The aim is to find, among 12 crystals that contain gallium, one with a maximum zone-centre phonon frequency without LO shift of 265.6 cm⁻¹, to within 20.0 cm⁻¹. Candidates are calculated one after another with SevenNet-0+D3(BJ), using SevenNet 0.13.0. Earlier calculations give the following values of volume per atom for the candidates.

| candidate | structure | volume per atom (Å³) |
|---|---|---|
| AlGaWO6 | P-42_1m | 10.256 |
| GaInSe2 | P-6m2 | 27.308 |
| YGa3N4 | P3m1 | 13.116 |
| Ga8Se7S | P3m1 | 24.377 |
| Al2GaIn4P7 | R3m | 23.101 |
| ScGa2InO6 | Cm | 12.177 |
| Ga5InTe6 | Cm | 30.366 |
| Ga4TeSe2S | P3m1 | 25.032 |
| Ga4Sb3P | P-4m2 | 26.138 |
| GaIn6As6P | Imm2 | 27.114 |
| Al2GaInO6 | P-6m2 | 10.987 |
| Mg2GaAgSe4 | I-42m | 25.346 |

For crystals that contain gallium, earlier results suggest that volume per atom and maximum zone-centre phonon frequency without LO shift move in opposite directions: a larger volume per atom usually means a lower maximum zone-centre phonon frequency without LO shift. This is how the candidates are chosen.

1. First calculated: Ga5InTe6, giving 235.9 cm⁻¹.
2. The value falls short, so the next choice is GaInSe2, with a smaller volume per atom of 27.308 Å³. It comes out at 265.3 cm⁻¹.

So this crystal meets the target 265.6 cm⁻¹, and no further candidates need to be checked.